Finding the biaxial strain in the (001) plane at which CdS (zinc blende) reaches a given volume per atom

In this exercise we look for the biaxial strain in the (001) plane at which CdS (zinc blende) has a volume per atom of 26.31 Å³, within 0.02 Å³. The calculations are done with PBE in VASP. In this exercise the calculations can be carried out only at the settings 0, +1, +2 and +3 %, so the answer must be chosen from among these values.

Our first run is made at 0 %, and it gives 26.09 Å³.

So far the value is too low. Since stretching a crystal usually gives it more volume, the next setting should lie on the side that corrects this, and we therefore try +2 %, which gives 26.36 Å³.

With the target bracketed by the runs at 0 % and +2 %, we take +1 % as the next setting and find 26.24 Å³.

The settings +1 % and +2 % are neighbours among those available, and the target of 26.31 Å³ lies between their results, yet neither result falls within the tolerance. The closer of the two is +2 %, with 26.36 Å³. A straight line drawn between the two results would reach the target at about +1.6 %.